We want to know at which share of O replaced by S the Debye temperature of ZnO (zinc blende) reaches 366.5 K, within 2.0 K. We answer this with PBE calculations in VASP. Runs are available at 0, 25, 50, 75 and 100 % and at no other settings.

Starting at 100 %, we get a result of 354.1 K. With the starting setting at the edge of what is available and its result below the target, the search can only proceed in one direction. It moves to 50 %, where the calculation returns 366.1 K. With this result inside the tolerance, we stop after two runs.